Aim: the biaxial strain in the (001) plane that brings the mean nearest-neighbour distance of MgPb2SeS2 (Immm) to 2.80 Å, within 0.01 Å. Method: PBE in Quantum ESPRESSO. I can run the calculations only at the following settings: -3.6, -2.4, -1.2 and 0 %.

I start at 0 %. The result is 2.83 Å.
So far the value is too high. It is known that stretching a crystal usually moves its atoms apart. I therefore choose -2.4 % as the next setting and obtain 2.78 Å.
Drawing a straight line through the last two runs puts the target at roughly -1.4 %. I take -1.2 %, the nearest available, and get 2.80 Å.
The result lies within the tolerance. I end the search after three runs.

I list the complete sequence of runs below, in the order in which I performed them.

```json
[
  {"strain (%)": 0, "mean nearest-neighbour distance (Å)": 2.83},
  {"strain (%)": -2.4, "mean nearest-neighbour distance (Å)": 2.78},
  {"strain (%)": -1.2, "mean nearest-neighbour distance (Å)": 2.80}
]
```